The target is a minimum direct gap of 3.432 eV, with a tolerance of 0.090 eV. There are 11 crystals that contain niobium to choose from. Each minimum direct gap comes from an mBJ calculation in VASP. Before these calculations, all structures had been relaxed with PBE. The mean atomic mass is already known for each candidate. It is listed below.

| candidate | structure | mean atomic mass (u) |
|---|---|---|
| Na2TaNbO6 | P4/m | 41.58 |
| LiNbO3 | R3c | 29.57 |
| Li16Nb2N8O | R-3 | 15.74 |
| Nb2O5 | C2/c | 37.97 |
| Ba2YNbO6 | Fm-3m | 55.25 |
| YNbO4 | Cmmm | 40.97 |
| NaLiNb2O6 | R3 | 31.17 |
| Li2NbCo3O8 | R-3m | 29.40 |
| KNbO3 | cubic perovskite | 36.00 |
| NbAgWO6 | R3 | 53.40 |
| NbGaSn2O6 | P4/mmm | 49.60 |

Earlier results for crystals that contain niobium show a trend. Those with a higher mean atomic mass mostly have a smaller minimum direct gap. This trend guides the choice of candidates. The search starts with LiNbO3. The result is 4.224 eV. This lies above the target. Next is Nb2O5, whose mean atomic mass is higher, at 37.97 u. Its result is 3.445 eV. This crystal reaches 3.432 eV within the tolerance. The search stops here.